### Target mean nearest-neighbour distance among crystals of space group P-3m1

Among 11 crystals of space group P-3m1, a crystal with a mean nearest-neighbour distance of 2.3162 Å, within 0.0200 Å, is sought. Each candidate is calculated in turn with optB86b-vdW using VASP 6.6.1. The table below gives the known mean atomic mass of each candidate.

| candidate | mean atomic mass (u) |
|---|---|
| AgPtSn2 | 135.1 |
| Re2TeSe3 | 122.8 |
| WMoTe4 | 131.7 |
| Ag3Sn | 110.6 |
| SrAl2Si2 | 39.6 |
| WMoS4 | 68.0 |
| Mo2TeSe3 | 92.7 |
| WMoSe4 | 99.3 |
| Sc2AlN3 | 26.5 |
| TiNbAlC | 44.9 |
| Sb2S3 | 67.9 |

As a guide, earlier data on crystals of space group P-3m1 show that the mean nearest-neighbour distance is mostly larger for those whose mean atomic mass is higher.

For Mo2TeSe3, the first candidate, the mean nearest-neighbour distance comes out as 2.5736 Å. With the result too high, the search turns to a lower mean atomic mass. TiNbAlC, with 44.9 u, gives 2.3293 Å. The result agrees with the target of 2.3162 Å within the tolerance. The search ends with this crystal.